For Ge2N2O (Cmc2_1) I looked for the biaxial strain in the (100) plane that gives a minimum direct gap of 2.492 eV, accepting a deviation of up to 0.020 eV. The calculations were done with PBE in GPAW. The settings open to me are -1, 0, +1 and +2 %. Nothing in between can be run.

Starting point: 0 %, with a result of 2.746 eV.

This is above the target, but one run alone does not show the trend. The second run, at −1 %, gives 2.819 eV.

Moving that way took the result further from the target. At +1 %, on the other side, I get 2.639 eV.

A straight line through the last two runs reaches the target at about +2.6 %. The nearest available setting is +2 %, which gives 2.502 eV.

That meets the target within tolerance. I ended the search after four runs.